In this example we had 9 crystals that contain cadmium and wanted to find one with a formation energy of -0.302 eV/atom, within 0.030 eV/atom. We calculated the formation energy with PBE+D3(BJ) in CP2K, one candidate at a time.

Earlier calculations had given us the volume per atom for each candidate. The table below lists them.

| candidate | structure | volume per atom (Å³) |
|---|---|---|
| CdCu2SiSe4 | I-4 | 22.481 |
| CdGeP2 | R3m | 23.145 |
| CdSe | rock salt | 22.773 |
| Zn3CdTe2SeS | Cm | 26.200 |
| CdHgTeSe | R3m | 32.301 |
| Cd4TeSe3 | P-43m | 30.454 |
| Cd2SeS | Cc | 27.259 |
| K4ZnCd3O6 | P1 | 17.692 |
| CdPbO2 | P2_1/m | 19.348 |

We used a trend seen in earlier results for crystals that contain cadmium: those with a larger volume per atom mostly had a higher formation energy. This guided which candidate we picked.

As the first candidate we took CdGeP2. The result was 0.050 eV/atom.

The result was above the target. We therefore picked CdPbO2, with a smaller volume per atom of 19.348 Å³, and got -0.936 eV/atom.

A straight line through the last two results put the target at a volume per atom of about 21.789 Å³. Of the candidates left, CdCu2SiSe4 came nearest (22.481 Å³), and it gave -0.309 eV/atom.

That was close enough, and we had found the crystal we were after.